### The search for a given maximum zone-centre phonon frequency without LO shift among crystals of space group P3m1 that contain sulfur

Calculations with MACE-MPA-0 in MACE are used to find, among 10 crystals of space group P3m1 that contain sulfur, a crystal with a maximum zone-centre phonon frequency without LO shift of 220.71 cm⁻¹, within 4.00 cm⁻¹. The candidates are treated one at a time.

Values of the bulk modulus, obtained in earlier calculations, are available for all candidates and are given below.

<table>
<tr><th>candidate</th><th>bulk modulus (GPa)</th></tr>
<tr><td>ScAgSO</td><td>71.3</td></tr>
<tr><td>CaZnCdS3</td><td>45.0</td></tr>
<tr><td>Hg2SeS</td><td>42.6</td></tr>
<tr><td>Hg3TeSeS</td><td>39.0</td></tr>
<tr><td>Cd3TeSeS</td><td>39.5</td></tr>
<tr><td>Zn3TeSeS</td><td>51.2</td></tr>
<tr><td>Zn7HgS8</td><td>66.9</td></tr>
<tr><td>Zn4TeS3</td><td>57.3</td></tr>
<tr><td>LaGd3S6</td><td>65.4</td></tr>
<tr><td>Cd2Hg2TeS3</td><td>41.3</td></tr>
</table>

In selecting candidates, use is made of the observation, based on earlier results for crystals of space group P3m1 that contain sulfur, that a higher bulk modulus is mostly associated with a higher maximum zone-centre phonon frequency without LO shift.

The calculation for LaGd3S6, taken first, gives 273.21 cm⁻¹.

Since the result exceeds the target, the next candidate is chosen with a lower bulk modulus. This is Zn4TeS3, with a bulk modulus of 57.3 GPa, and its calculation yields 303.47 cm⁻¹.

The value obtained for Zn4TeS3 moved in the wrong direction, indicating that the bulk modulus is not all that governs the result. To lower the result, a candidate with a lower bulk modulus is selected, namely Hg3TeSeS (39.0 GPa). It yields 220.65 cm⁻¹.

The deviation from the target lies within the tolerance. This crystal is accordingly the one sought, found after three runs.